## A hunt through films that contain niobium for a given density of states near the Fermi level

This search runs through 15 films that contain niobium, one PBE calculation in the unnamed code at a time, until a density of states near the Fermi level of 0.60 states/eV per atom, within 0.04 states/eV per atom, turns up.

Each candidate's mean nearest-neighbour distance comes from earlier calculations and appears in the table below.

| candidate | crystal structure | film | mean nearest-neighbour distance (Å) |
|---|---|---|---|
| NbReSi(10-10) | P-62m | 11.9 Å | 2.525 |
| Hf2Nb3C5(001) | – | 11 Å, Hf at the surface | 2.208 |
| Nb2W3(010) | Fmmm | 4.5 Å | 2.653 |
| NbMoN2(11-20) | P3m1 | 7.3 Å | 2.103 |
| Nb2Ni5Mo3Si5(110) | – | 10 Å, Nb at the surface | 2.375 |
| Sc2Nb2AgAu(010) | Cm | 9.1 Å | 2.766 |
| TiNb4N5(110) | I4/mmm | 8.8 Å | 2.138 |
| TiNbInC(11-20) | P-6m2 | 7.9 Å | 2.313 |
| TaNbW(10-10) | – | 8 Å, Nb at the surface | 2.692 |
| Ta4NbC5(100) | C2/m | 9.1 Å | 2.112 |
| TaNbN(100) | P4/nmm | 4.7 Å | 2.078 |
| Nb3Mo2C5(001) | – | 11 Å, Mo at the surface | 2.164 |
| TaNbAsP(100) | Imm2 | 8.4 Å | 2.503 |
| Ti5Nb(010) | Cm | 4.3 Å | 2.672 |
| Ta3Nb2Si10(0001) | – | 11 Å, Nb at the surface | 2.585 |

Among films that contain niobium, a larger mean nearest-neighbour distance mostly goes with a higher density of states near the Fermi level, according to earlier results. The search uses this to pick its next candidate. The first candidate is Nb2W3(010), and its density of states near the Fermi level comes out at 1.20 states/eV per atom. That is too high, so we pick a crystal with a smaller mean nearest-neighbour distance: TiNbInC(11-20), with 2.313 Å. It gives 0.56 states/eV per atom. This crystal fits the target, and the search finishes after two runs.